TiW (Cmmm): finding the strain along [001] under uniaxial stress that gives the wanted density of states near the Fermi level

This entry records a search over strain along [001] under uniaxial stress for TiW (Cmmm). The target is a density of states near the Fermi level of 1.45 states/eV per atom, within 0.01 states/eV per atom, and each run is a PBE calculation in CP2K. The available runs cover 0, +1.2, +2.4 and +3.6 % and nothing in between.

Starting at 0 %, I obtain 1.39 states/eV per atom. My first run used a setting at one end of the available range, and the value came out too low. That left only the settings on one side. I ran +1.2 % next, and it gave 1.42 states/eV per atom.

The linear estimate from the last two points is +2.4 %. I take +2.4 % as the nearest available setting. It gives 1.45 states/eV per atom. That is within the tolerance, so I ended the search here after three runs.